The task is to pick from 16 crystals that contain gallium the one whose band gap is 0.71 eV, to within 0.10 eV. Each candidate in turn is calculated with PBEsol, using ABINIT. Before these calculations, each structure was relaxed with PBE.

The candidates and their known mean atomic mass are as follows.

```
candidate	structure	mean atomic mass (u)
GaP	zinc blende	50.3
GaAlN2	R3m	31.2
GaBiO3	R3c	65.3
GaInAs2	R3m	83.6
Ga2PN	R3m	46.1
AlGaO3	R-3	28.9
GaInCu2O4	P-3m1	47.0
GaIn3N4	P-43m	58.8
Sc2GaN3	P-3m1	33.6
ScAl2GaO6	R3	26.5
AlGaIn2N4	Pm	47.8
SrGa2P2	P6_3/mmc	57.8
GaInAs2	P3m1	83.6
GaBSbAs	P3m1	69.3
GaBSbAs	R3m	69.3
GaInBiP	Pmm2	106.1
```

Earlier results for crystals that contain gallium link the two properties: a higher mean atomic mass usually means a smaller band gap. We use this to choose.

The first calculation, for Ga2PN, gives a band gap of 0.00 eV. Since the value is too low, the next candidate has a lower mean atomic mass. That is GaAlN2, with 31.2 u. Its result is 2.49 eV. The result exceeds the target, so a higher mean atomic mass is needed. Sc2GaN3 has 33.6 u and gives 0.76 eV. This crystal fits. No further candidate is needed.